## Strain along [110] under uniaxial stress required for a given density in ScN (rock salt)

The aim is the strain along [110] under uniaxial stress giving ScN (rock salt) a density of 4.457 g/cm³, within 0.007 g/cm³, found by LDA calculations in VASP. The computed data cover only the settings -2.4, -1.2, 0, +1.2 and +2.4 %.

A first calculation at 0 % yields 4.488 g/cm³.

It is known that stretching a crystal usually lowers its density. As the value obtained so far is too high, +1.2 % is chosen next and yields 4.456 g/cm³.

The target of 4.457 g/cm³ is thus met within the tolerance.